**Searching crystals that contain lead for a target minimum direct gap**

The task is to find which of 15 crystals that contain lead has a minimum direct gap of 2.045 eV, within 0.090 eV. We calculate the minimum direct gap for one candidate at a time with PBEsol in VASP. From earlier calculations we already know the formation energy of every candidate. The values are collected here:

<table>
<tr><th>candidate</th><th>structure</th><th>formation energy (eV/atom)</th></tr>
<tr><td>BaZrPb2Se7</td><td>Imma</td><td>−0.7005</td></tr>
<tr><td>BaLaPbPO6</td><td>F-43m</td><td>−2.4564</td></tr>
<tr><td>Cs2CdPbI6</td><td>Fm-3m</td><td>−1.1437</td></tr>
<tr><td>Cs2PbO3</td><td>Cmcm</td><td>−1.2927</td></tr>
<tr><td>SrPt2PbO6</td><td>P-6m2</td><td>−1.1241</td></tr>
<tr><td>PbZrO3</td><td>P4mm</td><td>−2.5623</td></tr>
<tr><td>Ti2SnPb3O9</td><td>P4mm</td><td>−2.0953</td></tr>
<tr><td>TiFe2PbO6</td><td>R3</td><td>−1.7656</td></tr>
<tr><td>Zn5PbSe4S2</td><td>Cm</td><td>−0.5889</td></tr>
<tr><td>PbTiO3</td><td>R3m</td><td>−2.4124</td></tr>
<tr><td>Mg5PbS6</td><td>P3m1</td><td>−1.2071</td></tr>
<tr><td>PbTiO3</td><td>P2_1/m</td><td>−2.3899</td></tr>
<tr><td>Si2PbC3</td><td>P6_3mc</td><td>0.5300</td></tr>
<tr><td>Si7PbC8</td><td>Pm</td><td>0.0416</td></tr>
<tr><td>HgPbTe2</td><td>P3m1</td><td>−0.1052</td></tr>
</table>

The choice is guided by what earlier results show for crystals that contain lead: where the formation energy is higher, the minimum direct gap is mostly smaller.

The search begins with TiFe2PbO6. Its minimum direct gap is 0.753 eV. We are below the target. The next crystal, PbZrO3, has a lower formation energy (−2.5623 eV/atom) and gives 2.580 eV. The last two results give a linear estimate of about −2.3290 eV/atom for the formation energy. Of the crystals still left, PbTiO3 (P2_1/m) is closest at −2.3899 eV/atom. Its result is 2.975 eV. The result for PbTiO3 (P2_1/m) breaks the rule of thumb, a reminder that the formation energy is not the only factor. The search continues. Since the result is too high, the next candidate should have a higher formation energy. We take Ti2SnPb3O9 (−2.0953 eV/atom) and get 2.081 eV. With this result, the crystal we were after has been found.